# Determination of the biaxial strain in the (0001) plane at which Al2O3 (R3m) attains a specified mean nearest-neighbour distance

Calculations with r2SCAN in the unnamed plane-wave code are carried out at several values of the biaxial strain in the (0001) plane until the mean nearest-neighbour distance of Al2O3 (R3m) lies within 0.0008 Å of 1.8734 Å. The available runs are limited to the settings -0.75, 0, +0.75 and +1.5 %.

The first calculation, at 0 %, yields 1.8643 Å. The last value was too low, and stretching a crystal usually moves its atoms apart. Accordingly, +0.75 % is tried next and yields 1.8691 Å. Linear estimation from the last two runs suggests +1.42 %. Taking the nearest available setting, +1.5 %, one obtains 1.8739 Å. The result meets the target within the tolerance, and the search stops here, after three runs.